**Picking, from crystals of space group I2_12_12_1, a crystal with a chosen band gap**

Problem: which of 8 crystals of space group I2_12_12_1 has a band gap of 0.20 eV, within 0.04 eV? The band gap is calculated for one candidate at a time with PBE+D3(BJ) in GPAW. All geometries come from an earlier relaxation with PBE. The table gives the known mean atomic mass of the candidates.

| candidate | mean atomic mass (u) |
|---|---|
| ZnPbAsP | 94.6 |
| GaInAsP | 72.6 |
| ZnGeAsP | 61.0 |
| ZnSiAsP | 49.8 |
| InCuTeS | 84.5 |
| AlGa3Sb2P2 | 67.7 |
| AlCuAsBr | 61.3 |
| ZnCdSeS | 72.2 |

Here we rely on earlier results for crystals of space group I2_12_12_1, in which a higher mean atomic mass mostly goes together with a smaller band gap.

1. We begin with ZnPbAsP and obtain 0.00 eV.
2. Too low, then. Next is InCuTeS, whose mean atomic mass of 84.5 u is lower, and it yields 0.00 eV.
3. To bring the value up, the next candidate has a lower mean atomic mass: ZnCdSeS (72.2 u). It returns 1.04 eV.
4. To bring the result down, the search picks a crystal with a higher mean atomic mass: GaInAsP (72.6 u). It gives 0.33 eV.

Taken together, the results so far and the rule that guided the search place the wanted crystal at a mean atomic mass between 72.6 u and 84.5 u. None of the untried candidates falls in that interval, so the search ends here without a match. The closest result was that of GaInAsP, at 0.33 eV.